To identify which of 12 crystals of space group Pmm2 that contain silver has a shear modulus of 36.91 GPa within 0.80 GPa, we calculate the candidates one at a time with PET-MAD-S 1.6 in UPET. The following table gives the mean nearest-neighbour distance of each candidate as obtained in earlier calculations.

| candidate | mean nearest-neighbour distance (Å) |
|---|---|
| Cu3Ag3Sn2 | 2.748 |
| AlCuAg2 | 2.705 |
| In2CuAg | 2.817 |
| Al2CuAg | 2.667 |
| TlCdAg2 | 2.971 |
| Ag3Au3Sn2 | 2.903 |
| CdAg5Sn2 | 2.961 |
| BaCaAg2Si2 | 2.779 |
| In2Ag3Au3 | 2.868 |
| Ag6SnBi | 2.949 |
| InCuAg2 | 2.830 |
| ZnAg6Sn | 2.867 |

In earlier results for crystals of space group Pmm2 that contain silver, the shear modulus is mostly lower where the mean nearest-neighbour distance is larger. This guides which candidate we examine next.

The search begins with CdAg5Sn2, which yields 19.23 GPa. The value falls short of the target, and we choose Cu3Ag3Sn2, whose mean nearest-neighbour distance is smaller at 2.748 Å. It gives 27.36 GPa. Being below the target, this points to a crystal with a smaller mean nearest-neighbour distance, and Al2CuAg, at 2.667 Å, yields 41.70 GPa. A linear estimate from the last two points suggests a mean nearest-neighbour distance near 2.694 Å. The closest remaining candidate is AlCuAg2, at 2.705 Å, giving 36.75 GPa. This crystal meets the requirement, and no further candidates need checking.